**The density of MgCdNF (P3m1) as a function of the pressure**

The question is at which pressure the density of MgCdNF (P3m1) reaches 4.87 g/cm³, to within 0.01 g/cm³. Calculations with CP2K 2026.2 at the LDA level are used to answer it. Calculations are, however, available only at 0, 1.5, 3 and 6 GPa, so the answer must be drawn from these settings alone.

The first run, at 1.5 GPa, gives 4.79 g/cm³. It is known that pressure raises the density. As the result obtained so far is too low, the search moves accordingly to 3 GPa, where the value is 4.86 g/cm³. The target of 4.87 g/cm³ is thereby met to within the tolerance, and the search stops here.